At which biaxial strain in the (0001) plane does the density of Mo3PC2 (R32) reach 8.12 g/cm³, within 0.02 g/cm³? I answer this question with calculations using PET-OMat-S in UPET 0.3.1. The available data are limited to the settings -1, 0, +1 and +2 %.

At 0 %, the starting point, the result is 8.01 g/cm³. The search has so far produced a value that is too low. As stretching a crystal usually lowers its density, the setting to try next is -1 %. Its result is 8.12 g/cm³. This meets the target of 8.12 g/cm³ within the tolerance, which concludes the search.